This section concerns the share of Na replaced by Li needed for the lattice parameter a of NaCl (rock salt) to reach 5.56 Å, within a tolerance of 0.03 Å. I ran rev-vdW-DF2 calculations in CP2K 2026.2 at successive settings. Calculations can be carried out only at the following settings: 0, 25, 50, 75 and 100 %.

My first run used 100 % and gave a value of 5.12 Å. My first run, at an end of the range of settings, fell short of the target. With every remaining setting on one side of it, I continued with 75 % and obtained 5.29 Å.

The last two runs, joined by a straight line, point to about 35 %. At 25 %, the closest available setting, I obtained 5.55 Å. This lies within the tolerance around the target of 5.56 Å, so I ended the search after three runs.